The net spin moment per atom is to be calculated, candidate by candidate, for 12 crystals that contain nickel until one matches 0.19 μB within 0.04 μB. All runs use optB88-vdW in SIESTA. The table lists the volume per atom for every candidate, taken from previous calculations.

```
candidate           volume per atom (Å³)
CoNiRu2 (Cm)                        12.4
Ni3Pt2RuSi6 (P4mm)                  13.4
Ni2SBr2O (Pmm2)                     18.3
Rb2ZnNiCl6 (P-3m1)                  24.8
CoNiCu (Imm2)                       11.2
CoNiPd2 (Cm)                        13.2
CoNi (R-3m)                         10.8
TiCo2Ni (P4/mmm)                    11.6
Ni2P2Se3S3 (R3)                     20.5
NaNiCuS2 (P3m1)                     16.9
NiICl (R3m)                         24.7
Co2NiCu (P4/mmm)                    11.2
```

Guided by earlier results for crystals that contain nickel, in which the net spin moment per atom is mostly smaller where the volume per atom is larger, the search proceeds accordingly. We start with NiICl, which gives 0.67 μB. Too high: the next candidate needs a larger volume per atom. Rb2ZnNiCl6, at 24.8 Å³, yields 0.20 μB. This crystal meets the target of 0.19 μB within the tolerance, so the search stops here.